Calculations with mBJ in VASP were used to locate the shear strain between [001] and [110] at which the band gap of ZnTe (zinc blende) came to 2.415 eV, within 0.009 eV. All calculations used structures previously relaxed with r2SCAN. Only the settings 0, +1.5, +3 and +4.5 % were available for the calculations.

A first calculation was performed at 0 % and yielded 2.460 eV. With the first result too high at an end of the available range, all remaining candidates lay on a single side. +3 % was tried next and gave 2.352 eV. Drawing a straight line through the last two points gave an estimate of about +1.2 %. The nearest available setting was +1.5 %, which gave 2.411 eV. The result was accordingly accepted as matching the target of 2.415 eV, and the search was stopped.

Each run reported above appears in the table below, listed in the order in which it was made.

```
strain (%)  band gap (eV)
0                   2.460
3                   2.352
1.5                 2.411
```